The goal is a mean nearest-neighbour distance of 2.338 Å for AlAgSe2 (I-42d), within 0.006 Å. We vary the share of Se replaced by S and calculate each setting with PBEsol in VASP 6.6.1. The workflow accepts only 0, 25, 50, 75 and 100 % as settings, so the answer has to come from this list.

We start at 50 % and get 2.361 Å. Since the value is too high and one point gives no direction, we add a run at 0 %, which yields 2.455 Å. Since that step goes the wrong way, we try 75 %, on the other side, which gives 2.339 Å. This meets the target of 2.338 Å within the tolerance, which ends the search after three runs.

The following table collects the runs described above in the order in which they were carried out.

```
share replaced (%),mean nearest-neighbour distance (Å)
50,2.361
0,2.455
75,2.339
```